## Search for the strain along [010] under uniaxial stress that gives WSnO5 (Cc) a target density

At which strain along [010] under uniaxial stress does WSnO5 (Cc) have a density of 7.61 g/cm³? A deviation of up to 0.01 g/cm³ is accepted. The search uses r2SCAN calculations run in VASP. The set of accessible settings is limited to -3, -2, -1 and 0 %.

The first run is made at 0 %. It gives 7.54 g/cm³.

The last result was too low. It follows from physics that stretching a crystal usually lowers its density. The search accordingly proceeds to −1 %. The run gives 7.57 g/cm³.

A straight line through the last two runs reaches the target at about −2.3 %. The nearest available setting is −2 %. It gives 7.61 g/cm³.

This matches the target of 7.61 g/cm³ closely enough. The search ends.